# Step by step: setting the maximum zone-centre phonon frequency without LO shift of WTe2 (single layer) with the biaxial strain in its plane

At which biaxial strain in its plane does the maximum zone-centre phonon frequency without LO shift of WTe2 (single layer) reach 243.2 cm⁻¹? We allow a tolerance of 0.6 cm⁻¹ and find the answer with PET-OMAD-S calculations in UPET. To answer this, we work with a short list of settings: 0, +1, +2 and +3 %. No other settings can be used for the runs.

The first run, at +2 %, gives 238.4 cm⁻¹. The value is below the target. With only one result, we do not yet know which direction raises it, so we try +1 % next and get 241.4 cm⁻¹. The last two runs define a straight line, and that line reaches the target near +0.4 %. The closest setting on offer is 0 %. It gives 244.5 cm⁻¹. Here no available setting gives the target. The neighbouring settings 0 % and +1 % give results on either side of 243.2 cm⁻¹, yet both fall outside the tolerance. The nearest result comes from 0 %, which gives 244.5 cm⁻¹. If we draw a straight line between the two results, it meets the target at about +0.4 %.